Finding the right biaxial strain in the (001) plane for a chosen strain normal to the plane in VGa (Cmcm)

Calculations with LDA, run in SIESTA 5.4.2, are used to find the biaxial strain in the (001) plane that brings the strain normal to the plane of VGa (Cmcm) to -1.69 %, allowing 0.20 % either way. Only certain settings are open to the calculations here, namely -1.5, -0.75, +0.75 and +1.5 %.

A first calculation at -0.75 % comes out at 0.77 %. At this point the value is too high. It is well established that a crystal that is stretched in a plane usually gets thinner across it, so +1.5 % is the sensible next step. It gives -1.58 %. Close enough to the target of -1.69 %, that result ends the search.